Crystals of space group Cmmm: finding a crystal by its density

Task: pick out, from 13 crystals of space group Cmmm, one with a density of 9.8 g/cm³ (within 0.2 g/cm³). The density comes from PET-OMat-S runs in UPET, one crystal per run. For each candidate we already have the mean atomic mass:

| candidate | mean atomic mass (u) |
|---|---|
| Ti3CN2 | 30.6 |
| Al2NiRu | 53.4 |
| AlIn3Pt2 | 126.9 |
| NbV3O8 | 31.1 |
| NbAl | 59.9 |
| Al3Cu | 36.1 |
| Zn4SeS3 | 54.6 |
| Pt2PbO3 | 107.6 |
| Cd3SnS4 | 73.0 |
| NbAlSe2O2 | 51.6 |
| Al3NiRu2 | 57.0 |
| ZrTi2N3 | 38.2 |
| Cd3SnSe4 | 96.5 |

Earlier results for crystals of space group Cmmm show a pattern. Those with a higher mean atomic mass mostly have a higher density. This guides our choice.

NbAlSe2O2 comes first. Its density is 5.4 g/cm³.

A higher mean atomic mass should bring the value up. So we try AlIn3Pt2, at 126.9 u. The result is 9.9 g/cm³.

This crystal meets the target of 9.8 g/cm³. The search is complete.